This section determines, by r2SCAN calculations in the unnamed code, the thickness of a film with (10-10) faces for which the density of states near the Fermi level of NiPdSi (P-62m) is 0.31 states/eV per atom, within 0.01 states/eV per atom. Before these calculations, the structures had been relaxed with PBE. The admissible settings for a run are limited to 5.3, 10.6, 15.9 and 21.2 Å.

Starting at 21.2 Å, the calculation gives 0.27 states/eV per atom. The value from the first run was too low, and that run already used an extreme setting. So the search can only go one way. 15.9 Å comes next and gives 0.29 states/eV per atom. The previous step fell short of the target in the correct direction. A run further on, at 10.6 Å, yields 0.31 states/eV per atom. This satisfies the tolerance. In total the search comprised three runs.